### Dependence of the density of AgW2 (Fmmm) on strain along [100] under uniaxial stress

For AgW2 (Fmmm), the strain along [100] under uniaxial stress is sought that gives a density of 15.56 g/cm³, with a tolerance of 0.01 g/cm³. All runs use EAM in LAMMPS 22 Jul 2025. Calculations can be carried out at the following settings only: -1.5, -0.75, 0, +0.75 and +1.5 %.

Starting at 0 %, the calculation yields 15.63 g/cm³.

The current result is too high. It is known that stretching a crystal usually lowers its density, so the search moves to +1.5 %, where the value is 15.56 g/cm³.

This is within the tolerance, and the search ends.